Sought is the strain along [001] under uniaxial stress that brings the Fermi velocity of Ca (I4/mmm) to 3.305 ×10⁵ m/s, to within 0.009 ×10⁵ m/s, as calculated with PBE in Quantum ESPRESSO 7.5. The setting must be one of -2, -1, 0, +1 and +2 %, as no other runs are possible.

At 0 %, the first run gives 3.183 ×10⁵ m/s.

Too low so far. A second run at +2 %, needed to see the direction, gives 3.128 ×10⁵ m/s.

The value moved away from the target. Going the other way, to −2 %, gives 3.303 ×10⁵ m/s.

This is within the tolerance, so the search ends here.